Which of 14 crystals that contain tin has a maximum zone-centre phonon frequency without LO shift of 129.8 cm⁻¹, within 30.0 cm⁻¹? The maximum zone-centre phonon frequency without LO shift is calculated for one candidate at a time, with PBE in CP2K 2026.2.

The candidates and their known mean atomic masses are listed below.

| candidate | structure | mean atomic mass (u) |
|---|---|---|
| Sn3N4 | I-43d | 58.9 |
| SnC | R-3m | 65.4 |
| CdSnSeS | P4/mmm | 85.5 |
| TiSnPb2O6 | Fm-3m | 67.7 |
| SnSiO4 | Cmmm | 35.1 |
| HfSiSnC | Pmm2 | 84.3 |
| SiGe7Sn2 | R3m | 77.4 |
| HfSnO4 | Cmmm | 60.2 |
| ZrSnS4 | Cmmm | 56.4 |
| PtSn2 | fluorite | 144.2 |
| Zr3Sn | Fm-3m | 98.1 |
| GeSnO3 | Amm2 | 47.9 |
| GeSn2C | P3m1 | 80.5 |
| ZnSn2S3 | P-3m1 | 66.5 |

For crystals that contain tin, earlier results link the mean atomic mass and the maximum zone-centre phonon frequency without LO shift. A higher mean atomic mass mostly means a lower maximum zone-centre phonon frequency without LO shift. The choice of candidates follows this rule.

The first candidate is Zr3Sn. Its maximum zone-centre phonon frequency without LO shift comes out at 173.8 cm⁻¹. The value exceeds the target. PtSn2, whose mean atomic mass is higher at 144.2 u, is calculated next. It gives 135.6 cm⁻¹. The result is close enough to the target of 129.8 cm⁻¹. This crystal is the answer, found after two runs.